### Finding the strain along [100] under uniaxial stress that gives PtRhPb4 (Cmme) the wanted volume per atom

This search looks for the strain along [100] under uniaxial stress that gives PtRhPb4 (Cmme) a volume per atom of 23.75 Å³, within 0.01 Å³. All runs use PBE in Quantum ESPRESSO. Only a fixed set of settings is available for runs, namely -1, 0, +1 and +2 %.

The first run, at 0 %, gives 23.60 Å³.

Given that stretching a crystal usually gives it more volume, and with the last value too low, the search moves on to +2 %. That run gives 23.75 Å³.

This is close enough to the target of 23.75 Å³, which ends the search after two runs.